Task: find, among 14 crystals that contain cadmium, a crystal whose isotopically pure lattice thermal conductivity at 300 K is 11.9 W/(m K) (tolerance 0.6 W/(m K)). Method: PBEsol, program: unnamed code, one candidate per run.

For each candidate, the Debye temperature is already available from previous calculations:

```
candidate	structure	elastic Debye temperature (K)
GaCd2AgSe4	I-42m	194.8
Mg2ZnCdS4	P3m1	288.9
MgCd5Te4Se2	P3m1	165.3
CdO	wurtzite	208.7
Cd5HgTe4Se2	P3m1	156.5
Zn3CdSeS3	R3m	289.9
MgCd4Te3Se2	R3m	171.7
Zn2Cd2Te3Se	P3m1	184.3
CdSnAsP	I2_12_12_1	250.3
Zn3CdO4	Pmm2	330.5
CdS	wurtzite	217.8
Cd4Te2SeS	P3m1	171.8
CdAg2SiTe4	I-42m	171.4
CdPb3Te2Se2	R3m	172.5
```

For crystals that contain cadmium, earlier results indicate that the isotopically pure lattice thermal conductivity at 300 K is mostly higher where the Debye temperature is higher. The choice of candidates follows this trend.

First candidate: MgCd4Te3Se2, with 3.7 W/(m K).

Too low, so a higher Debye temperature is chosen: CdSnAsP, at 250.3 K. Result: 11.2 W/(m K).

Too low. Next is a crystal with a higher Debye temperature, namely Mg2ZnCdS4 (288.9 K), which gives 8.7 W/(m K).

The rule of thumb fails for Mg2ZnCdS4, whose result moved away from the target. So the Debye temperature is not sufficient as a guide, and the search proceeds. Since the value is below the target, we move to a higher Debye temperature and take Zn3CdO4, whose Debye temperature is 330.5 K. The result is 15.6 W/(m K).

A straight line through the last two results puts the target at a Debye temperature of about 308.2 K. Of the remaining candidates, Zn3CdSeS3 comes nearest (289.9 K). It gives 12.1 W/(m K).

This crystal meets the target 11.9 W/(m K) within the tolerance, so it is the one sought. The search ends after five runs.